### Finding a crystal with a set effective electron mass among crystals of space group I-42m that contain sulfur

Among 8 crystals of space group I-42m that contain sulfur, we looked for an effective electron mass of 0.54 mₑ to within 0.04 mₑ, calculating one candidate at a time with PBE in GPAW.

Each candidate's minimum direct gap had been calculated earlier. These values are given below.

<table>
<tr><th>candidate</th><th>minimum direct gap (eV)</th></tr>
<tr><td>Li3PS4</td><td>2.773</td></tr>
<tr><td>Ag3PS4</td><td>1.156</td></tr>
<tr><td>GaCd2CuS4</td><td>0.489</td></tr>
<tr><td>Li2ZnSnS4</td><td>1.744</td></tr>
<tr><td>KNbAg2S4</td><td>0.903</td></tr>
<tr><td>NaMn2InS4</td><td>1.811</td></tr>
<tr><td>K3PS4</td><td>2.628</td></tr>
<tr><td>KTaAg2S4</td><td>1.250</td></tr>
</table>

The choice followed earlier results for crystals of space group I-42m that contain sulfur, in which a larger minimum direct gap was mostly accompanied by a larger effective electron mass.

The first candidate was KNbAg2S4, and its effective electron mass came out as 0.46 mₑ. Too low. The next candidate, Ag3PS4, had a larger minimum direct gap of 1.156 eV and came out at 0.19 mₑ. Ag3PS4 did not follow the rule of thumb: its result lay further from the target. The minimum direct gap was not all that mattered, so we kept going. Since the result was too low, we chose Li2ZnSnS4, with a larger minimum direct gap (1.744 eV). Its result was 0.27 mₑ. The value was below the target. We moved to a larger minimum direct gap and took K3PS4 (2.628 eV), which gave 0.51 mₑ. That matched the target of 0.54 mₑ, and no further crystals were checked.